The search covers 14 films with (11-20) faces, with the goal of a surface energy of 0.22 J/m² to within 0.05 J/m². Candidates are calculated one by one with PBE as implemented in VASP 6.6.1.

From earlier calculations, the mean nearest-neighbour distance is known for every candidate. The values are shown below.

| candidate | crystal structure | film | mean nearest-neighbour distance (Å) |
|---|---|---|---|
| Al3SbAsP(11-20) | P3m1 | 4.1 Å | 2.404 |
| Ga2In2AsP3(11-20) | R3m | 4.1 Å | 2.391 |
| Pb2TeS(11-20) | R-3m | 8.9 Å | 2.842 |
| MgIn2N2(11-20) | R-3m | 6.7 Å | 2.148 |
| Ga2InSb2P(11-20) | P3m1 | 6.5 Å | 2.567 |
| AlIn4As3P2(11-20) | R3m | 6.4 Å | 2.549 |
| In3NiAg(11-20) | P3m1 | 4.6 Å | 2.716 |
| Al5AsP4(11-20) | R3m | 7.8 Å | 2.358 |
| B2SbP(11-20) | P3m1 | 5.2 Å | 1.987 |
| TaN(11-20) | WC type | 10.3 Å | 2.174 |
| ScAlN2(11-20) | P3m1 | 5.0 Å | 1.901 |
| GdAgS2(11-20) | R3m | 4.4 Å | 2.495 |
| InN(11-20) | wurtzite | 7.2 Å | 2.123 |
| RbLaO2(11-20) | R-3m | 3.8 Å | 2.331 |

Earlier results for films with (11-20) faces show that those with a larger mean nearest-neighbour distance mostly have a lower surface energy. This guides the choice of candidates.

The first calculation is made for Ga2In2AsP3(11-20) and yields 0.41 J/m². Since the result is above the target, a crystal with a larger mean nearest-neighbour distance is chosen next. This is Al3SbAsP(11-20), whose mean nearest-neighbour distance is 2.404 Å, and its result is 0.49 J/m². Here the rule of thumb fails: Al3SbAsP(11-20) moves the result away from the target. The mean nearest-neighbour distance alone cannot predict the outcome, so the search proceeds. Since the result is above the target, a crystal with a larger mean nearest-neighbour distance is chosen next. This is GdAgS2(11-20), whose mean nearest-neighbour distance is 2.495 Å, and its result is 0.40 J/m². A linear estimate from the last two results suggests a mean nearest-neighbour distance of roughly 2.677 Å. The closest remaining candidate is In3NiAg(11-20) (2.716 Å), which yields 0.59 J/m². With In3NiAg(11-20), the result moves away from the target rather than toward it. The mean nearest-neighbour distance is evidently not all that counts, and further candidates are needed. Because the last result is too high, the search moves to a crystal with a larger mean nearest-neighbour distance, namely Pb2TeS(11-20) (2.842 Å). The result is 0.21 J/m². This crystal meets the target of 0.22 J/m² within the tolerance, and the search ends after five runs.